The goal is a density of 3.517 g/cm³, with a tolerance of 0.100 g/cm³, among 11 crystals of space group Pm. We work through them one by one with SevenNet-0 calculations in SevenNet.

We start with the mean atomic mass, which is known for all of them.

```
candidate	mean atomic mass (u)
CoNi3Si2Ge2	54.56
CaZn2CdO4	43.41
Nb2VSbO10	37.04
InBSbAs	80.58
Ni3IrSi4	60.08
ZnBe3SO3	21.56
GeSn5N8	55.59
Zn3CdSe4	78.05
Mg3Cd5O8	47.68
Ti3Nb2Cr3N8	37.34
BaCaZrHfO6	54.31
```

The choice is guided by earlier results for crystals of space group Pm, in which a higher mean atomic mass mostly came with a higher density.

For the first run we take GeSn5N8 and get 5.565 g/cm³.

The result is above the target, so we pick a crystal with a lower mean atomic mass, namely ZnBe3SO3 at 21.56 u, and get 3.531 g/cm³.

Since the result is within the tolerance of the target value, this is the crystal we wanted.